To identify a crystal with an elastic constant C33 of 137.2 GPa (tolerance 10.0 GPa) among 10 crystals of space group P4/mmm that contain oxygen, MACE-MPA-0 calculations were run in MACE for one candidate at a time.

Earlier calculations had given the formation energy of every candidate. These values are collected in the following table.

```
candidate   formation energy (eV/atom)
CaHfAl2O6                       -3.041
Ba2ZrNbO6                       -3.131
CaRhSO2                         -1.164
SrSc2PbO6                       -2.532
HfRu2PbO6                       -1.276
Li6BrClO2                       -1.840
Ba3CaN2O                        -0.996
Sr3Ta2SnO9                      -2.794
KYNb2O6                         -2.705
BaCaMg2O4                       -2.520
```

Candidates were selected using the trend found earlier for crystals of space group P4/mmm that contain oxygen: a higher formation energy mostly came with a lower elastic constant C33.

The first candidate was Ba2ZrNbO6, for which the elastic constant C33 came out as 279.1 GPa. The next candidate, Li6BrClO2, was chosen for its higher formation energy of -1.840 eV/atom, because the previous value was too high. It gave 97.6 GPa. The result was too low, so a crystal with a lower formation energy was chosen next: BaCaMg2O4, with a formation energy of -2.520 eV/atom. It gave 134.2 GPa. With this result, the crystal that was looked for had been found.